Among 14 crystals that contain tin, the search looks for a longitudinal speed of sound of 6.8 km/s, within 0.2 km/s. Each candidate is calculated in turn with PBEsol in the unnamed code. The table lists the mean nearest-neighbour distance of every candidate, taken from earlier calculations.

```
candidate           structure  mean nearest-neighbour distance (Å)
GeSn                 wurtzite                                 2.64
CdAu2SnTe4              I-42m                                 2.73
Sn9Pb3O16                C222                                 2.14
PtSnS4                   Imma                                 2.41
GeSn3O8                  C2/m                                 1.97
AuSnAs                     C2                                 2.54
CuAuSn2                 P-3m1                                 2.67
CsSnBr3      cubic perovskite                                 3.11
Co2NiCuSn4               C2/m                                 2.54
Ge3Sn3N8                 R-3m                                 2.04
Cs4GeSnCl12              R-3m                                 2.66
Cu3Sn                P6_3/mmc                                 2.60
BaSn2PbO6              P4/mmm                                 2.21
Ni3Sn2Te2                R-3m                                 2.57
```

Guide for crystals that contain tin, from earlier results: a larger mean nearest-neighbour distance mostly comes with a lower longitudinal speed of sound.

For CsSnBr3, the first candidate, the result is 2.9 km/s. That is too low, so a crystal with a smaller mean nearest-neighbour distance is next: BaSn2PbO6, at 2.21 Å. It gives 5.8 km/s. Below the target. A smaller mean nearest-neighbour distance is tried with GeSn3O8 (1.97 Å), which gives 6.9 km/s. The match to 6.8 km/s identifies this crystal as the one sought. Three runs were made in all.